Matching a required band gap within crystals that contain nitrogen

This entry searches 11 crystals that contain nitrogen for a band gap of 0.8 eV within 0.1 eV, calculating one candidate at a time by HSEsol in VASP 6.6.1. The structures used here had been relaxed beforehand with PBE, not with the method of the calculations themselves.

Each candidate's mean atomic mass is given below. These values are known before the search starts.

\begin{tabular}{lrr}
\hline
candidate & structure & mean atomic mass (u) \\
\hline
YIn2N3 & P-3m1 & 60 \\
MgSc4ZnN4F4 & F-43m & 29 \\
ScAlN2 & R-3m & 25 \\
CdGeSbN & P3m1 & 80 \\
Sc3GaN4 & P4/mmm & 33 \\
YScAlInN4 & Cm & 41 \\
In3BN4 & P3m1 & 51 \\
ZnIn6SiN8 & P3m1 & 56 \\
InBi2N3 & P-3m1 & 96 \\
TiSiN2O & Cc & 24 \\
YSc2N3 & P-3m1 & 37 \\
\hline
\end{tabular}

Among crystals that contain nitrogen, a higher mean atomic mass has mostly gone with a smaller band gap in earlier results. I let this guide which candidate to try.

I start with In3BN4 and obtain 1.0 eV.

That is too high, so I turn to a crystal with a higher mean atomic mass: ZnIn6SiN8, whose mean atomic mass is 56 u. It gives 0.8 eV.

With this result the crystal matches the target, and I stop.